## Adjusting biaxial strain in the (001) plane to reach a set density in TaAlN2O (C2/m)

The question was which biaxial strain in the (001) plane gave TaAlN2O (C2/m) a density of 7.021 g/cm³, within 0.010 g/cm³. It was answered with calculations using PBEsol in VASP. Runs were possible only at the following settings: 0, +0.8, +1.6 and +2.4 %.

Starting at +2.4 %, the calculated value was 6.854 g/cm³.

Because stretching a crystal usually lowers its density, a result that was too low indicated which side to search next. The workflow ran +0.8 % and obtained 7.023 g/cm³.

With the result within the tolerance around the target of 7.021 g/cm³, the search was complete after two runs.